### Setting the strain along [11-20] under uniaxial stress to reach a chosen mean nearest-neighbour distance in La2LuYO6 (P3m1)

This section looks at the mean nearest-neighbour distance of La2LuYO6 (P3m1). We look for the strain along [11-20] under uniaxial stress where it equals 2.3180 Å, within 0.0010 Å. All runs use CHGNet 0.3.0 in the chgnet package. The runs are limited to 0, +0.5, +1 and +1.5 %.

At 0 %, the first run gives 2.3402 Å. The search started at one end of the range, and the result was too high. That leaves only the settings on one side. I chose +1 % for the next run. The result was 2.3236 Å. A straight line through the last two runs reaches the target at about +1.34 %. The nearest setting we can use is +1.5 %. It gives 2.3187 Å. So the target of 2.3180 Å is met within the tolerance. It took three runs.

All the runs described above are listed here in order.

```
strain (%)  mean nearest-neighbour distance (Å)
0                                        2.3402
1                                        2.3236
1.5                                      2.3187
```